Which of 14 crystals of four elements has an electronic permittivity of 5.6, within 0.1? To find out, we calculate the electronic permittivity with LDA in VASP 6.6.1 for one candidate after another.

For each candidate, the band gap from earlier calculations is as follows.

```
candidate    structure  band gap (eV)
MgZnGe2O6           R3          3.183
ZrTiSn2O6         P4mm          0.835
CaCdSi2O6         C2/c          3.600
BaCaLi2H6        Fm-3m          1.645
Ba4Zr3HfO12      Im-3m          3.188
SrZr2PbO6        Fm-3m          2.980
Ca2ScTaO6        Fm-3m          3.080
BaAgTeF         P4/nmm          1.591
Sr2HfTiO6         P4mm          2.545
SrCaHf2O6         Imm2          4.054
Mg2TiGeO6           R3          3.281
YScInN3           Imm2          1.075
KTlH4N2             Pm          0.739
Sr2TiSnO6         I4/m          3.201
```

We rely on a trend seen in earlier results for crystals of four elements. Those with a larger band gap mostly have a lower electronic permittivity.

We start with CaCdSi2O6. Its electronic permittivity is 3.3. Too low. Moving to a smaller band gap, the search takes BaCaLi2H6, at 1.645 eV, which returns 5.6. This crystal meets the target of 5.6, and the search stops after two runs.